We want to find the share of S replaced by Te at which Pb2SeS (Cm) has a volume per atom of 29.541 Å³, give or take 0.200 Å³. The runs use PBE in GPAW. For this question the available settings are 0, 33.3, 66.7 and 100 %. Intermediate values cannot be run.

A first run at 100 % yields 33.745 Å³. Because the first run already sat at the end of the range and came out too high, every remaining setting lies on one side of it. We therefore continued with 66.7 % and obtained 32.657 Å³. We need to go further in the same direction, and 33.3 % gives 30.994 Å³. From the last two runs, a linear estimate gives about 4 %. At 0 %, the nearest available setting, the result is 29.674 Å³. That is close enough to the target of 29.541 Å³, and the search stops after four runs.